### Looking among crystals that contain hydrogen for a given effective hole mass

To find a crystal with an effective hole mass of 0.392 mₑ, within 0.070 mₑ, among 11 crystals that contain hydrogen, we calculate the effective hole mass of the candidates one by one, with PBEsol in Quantum ESPRESSO 7.5.

Earlier calculations give the minimum direct gap of each candidate, as listed below.

```
candidate	structure	minimum direct gap (eV)
MgB2H8	P4_2nm	5.122
CsPbHCO3	P-6m2	1.141
CsKHCl	P4mm	3.198
BaLiH3	cubic perovskite	2.399
Na2GaH4ClO4	P4/nmm	4.119
NaGaH4	P4_2/nmc	3.957
Na2HCl	R-3m	3.977
LiTeH	Pmc2_1	1.793
NaAlH4	P4_2/nmc	3.928
NaH	rock salt	4.516
CsSrH3	cubic perovskite	2.534
```

Earlier results for crystals that contain hydrogen show that those with a larger minimum direct gap mostly have a larger effective hole mass, and this guides the choice.

The first candidate is Na2HCl, and its effective hole mass comes out as 2.046 mₑ.

We are above the target, so we move to a smaller minimum direct gap and take BaLiH3 (2.399 eV). The result is 0.301 mₑ.

If we draw a straight line through the last two results, the target falls at a minimum direct gap of roughly 2.481 eV. The closest candidate left is CsSrH3, at 2.534 eV, which yields 0.778 mₑ.

Here the search comes to an end, and without a result. What the computations and the guiding rule tell us is that the minimum direct gap of the wanted crystal lies between 2.399 eV and 2.534 eV. None of the candidates still untried sits in that range. For reference, the closest we got was 0.301 mₑ, for BaLiH3, across three runs in total.